## Finding a target transverse speed of sound in crystals that contain nitrogen

This search covers 12 crystals that contain nitrogen. The target is a transverse speed of sound of 5.05 km/s, within 0.10 km/s, and each candidate gets its own PET-OMat-S+D3(BJ) run in UPET 0.3.1. For all candidates, the mean atomic mass is known in advance:

```
candidate	structure	mean atomic mass (u)
Al2InAs2N	I-4m2	55
YScN2	I4_1/amd	40
Y2Sc3In2N7	R3m	46
ScAlGaN3	P3m1	31
Hf5GeN8	Pm	77
LaSc6InN8	C2/m	40
GaInN2	P3m1	53
In6As5N	P31m	90
YScAlN3	P3m1	34
Mg4SiGeSn2N8	P1	34
Y4AlGaN6	R3	45
Sc3Al2N5	Immm	26
```

We use a trend from earlier results for crystals that contain nitrogen: where the mean atomic mass is higher, the transverse speed of sound is mostly lower.

The first candidate is Y2Sc3In2N7. Its transverse speed of sound comes out as 4.25 km/s. Since the result is too low, the next candidate has a lower mean atomic mass: YScAlN3, at 34 u, giving 4.90 km/s. Fitting a straight line to the last two results points to about 31 u in mean atomic mass. Among those left, ScAlGaN3 is nearest with 31 u. Its result is 5.15 km/s. That is the crystal we were after. The search ends.